Choice of share of I replaced by Br for a target formation energy in BiSbI6 (single layer)

The task in this entry is to find the share of I replaced by Br at which the formation energy of BiSbI6 (single layer) comes to -0.612 eV/atom, with a tolerance of 0.010 eV/atom. I use PBE in GPAW 26.7.0. Calculations can be done at 0, 16.7, 50, 83.3 and 100 % and at no other settings.

Beginning with 83.3 %, I get -0.768 eV/atom. This lies too low, but from one point I cannot tell which way the setting should move. A second run at 50 % gives -0.690 eV/atom.

On a straight line through the last two runs the target lies at about 17 %, so I go to 16.7 %, the nearest setting on offer. It gives -0.615 eV/atom. This meets the target of -0.612 eV/atom within the tolerance, so no further run is needed.